The question was at which pressure the shear modulus of SrO (rock salt) comes to 69.17 GPa, within 0.60 GPa. We answered it with PBEsol calculations in Quantum ESPRESSO. The accessible settings are restricted to 0, 3, 6, 9 and 12 GPa.

We started at 0 GPa and obtained 59.71 GPa.

At the end of the range, the first run fell short of the target. This leaves only settings on one side as candidates. We therefore turn to 6 GPa. It gives 66.62 GPa.

A straight line through the last two runs reaches the target at about 8.2 GPa. The nearest available setting is 9 GPa, which gave 69.23 GPa.

This meets the tolerance. In total, the search required three runs.